The question addressed here is which pressure gives BaSrZr2O6 (P4/mmm) a lattice parameter a of 5.867 Å, with a tolerance of 0.003 Å. The answer is obtained from r2SCAN calculations in VASP 6.6.1. Runs can be carried out at 0, 1.5, 3, 4.5 and 6 GPa only.

At 0 GPa, the starting point, the calculation returns 5.910 Å.
The present value is too high. As pressure usually shortens the lattice parameters, the appropriate next setting is 1.5 GPa. The calculation at this setting gives 5.893 Å.
Since the previous step moved toward the target without reaching it, the setting is advanced to 4.5 GPa, where the result is 5.860 Å.
Since the results at 1.5 GPa and 4.5 GPa bracket the target, a run at the intermediate setting 3 GPa follows, yielding 5.876 Å.
The target of 5.867 Å lies between the results for 3 GPa and 4.5 GPa, which are neighbouring settings, but neither result is within the tolerance. The closer of the two is 4.5 GPa, with 5.860 Å. Linear interpolation between the two results places the target at about 3.8 GPa.